Using PBE in VASP 6.6.1, I searched for the strain along [001] under uniaxial stress at which Hf3TiN4 (Pmm2) has a mean nearest-neighbour distance of 2.202 Å, within 0.001 Å. The available runs are at -2.25, -1.5, -0.75 and 0 %, and computing at any other setting was not possible.

First try: 0 %, which gives 2.228 Å. So far the result is too high, and stretching a crystal usually moves its atoms apart. That points to -0.75 %, and running it gave 2.222 Å. Right direction, not far enough. Going further to -2.25 % gives 2.202 Å. That is within tolerance of the target, so the search stops here.